The target is a density of 6.24 g/cm³ for TiTaNb2O8 (Pm), with a tolerance of 0.01 g/cm³. We vary the biaxial strain in the (010) plane and compute each setting with SevenNet-0 in SevenNet 0.13.0. The setup permits runs at 0, +1.2, +2.4 and +3.6 %. No intermediate or further settings enter the calculation.

We begin with a run at 0 %. It gives 6.32 g/cm³. So far the value is too high. We know that stretching a crystal usually lowers its density. The next run therefore uses +1.2 % and returns 6.24 g/cm³. This lies within the tolerance, and the search ends after two runs.